Among 10 crystals that contain antimony, one is sought whose minimum direct gap lies within 0.02 eV of 0.80 eV. The minimum direct gap is obtained candidate by candidate from LDA calculations in SIESTA 5.4.2. All structures used here had first been relaxed with rev-vdW-DF2. The candidates and their known mean atomic masses are listed here.

| candidate | structure | mean atomic mass (u) |
|---|---|---|
| ScGe2SbSe5 | P3m1 | 78.5 |
| Sb4Te3S3 | Cm | 96.6 |
| GeBiSbTe4 | P2_1/m | 130.5 |
| GeBiSbTe4 | P2/m | 130.5 |
| GeSnSb4Te8 | P2/m | 121.4 |
| GeBiSbSe4 | R3m | 102.8 |
| Mg2Sb2O5 | P-3m1 | 41.3 |
| Sb2Se3 | Pnma | 96.1 |
| AlGe2SbS5 | P3m1 | 50.5 |
| Y2GeSb2Te7 | P3m1 | 115.6 |

Among crystals that contain antimony, a higher mean atomic mass has mostly gone with a smaller minimum direct gap in earlier results, and the choice is guided by this.

The first calculation, for GeBiSbTe4 (P2_1/m), yields 0.40 eV. With the result below the target, Sb2Se3 follows, having a mean atomic mass of 96.1 u, which is lower. Its result is 0.79 eV. That result is within the tolerance, and this crystal is therefore the one sought.